Using VASP with RPA@HF, we calculate the cohesive energy of 15 crystals of two elements one at a time until one comes within 0.100 eV/atom of 5.538 eV/atom. The structures used here come from a prior relaxation with r2SCAN.

The mean atomic mass is already known for each candidate and is listed below.

| candidate | structure | mean atomic mass (u) |
|---|---|---|
| MgS | NiAs type | 28 |
| AlAs | wurtzite | 51 |
| BAs | wurtzite | 43 |
| GaP | wurtzite | 50 |
| CaTe | NiAs type | 84 |
| ZnTe | zinc blende | 96 |
| MgSe | rock salt | 52 |
| AlSb | zinc blende | 74 |
| AlP | wurtzite | 29 |
| AlN | wurtzite | 20 |
| AlN | zinc blende | 20 |
| SrO | NiAs type | 52 |
| GaAs | zinc blende | 72 |
| BaO | NiAs type | 77 |
| BP | wurtzite | 21 |

Earlier work on crystals of two elements suggests a helpful rule for them: where the mean atomic mass is higher, the cohesive energy is mostly lower. This guides the choice.

First up is ZnTe, which gives 2.200 eV/atom.

The value falls short, so we move to AlN (wurtzite), with a lower mean atomic mass of 20 u, and obtain 5.481 eV/atom.

It therefore matches the target of 5.538 eV/atom, and the search is complete.